Ca2NbSnO6 (I4/m): finding the pressure that gives a target mean nearest-neighbour distance

Using PBEsol in VASP, we searched for the pressure at which Ca2NbSnO6 (I4/m) has a mean nearest-neighbour distance of 2.080 Å, within 0.001 Å. Only 0, 2.5, 5 and 7.5 GPa are available as settings for the runs.

At 5 GPa, the result is 2.087 Å.

It is known that pressure usually brings the atoms closer together. The result so far was too high, so the next setting was 7.5 GPa. This gave 2.080 Å.

This is within the tolerance, and the search ends.